Looking for the biaxial strain in the (111) plane that gives BaTiO3 (cubic perovskite) the wanted in-plane stress

Task: tune the biaxial strain in the (111) plane until BaTiO3 (cubic perovskite) has an in-plane stress of 3.4 GPa, within 0.7 GPa. All runs are PBE in VASP. The available settings are limited to -2, -1, +1 and +2 %, and the answer must be sought among these.

Run 1 at -1 % gives -3.8 GPa.

With the value too low and knowing that more stretching needs more tensile stress, we step over to +1 %. That run gives 3.5 GPa. This falls within the tolerance of the target, and the search ends after two runs.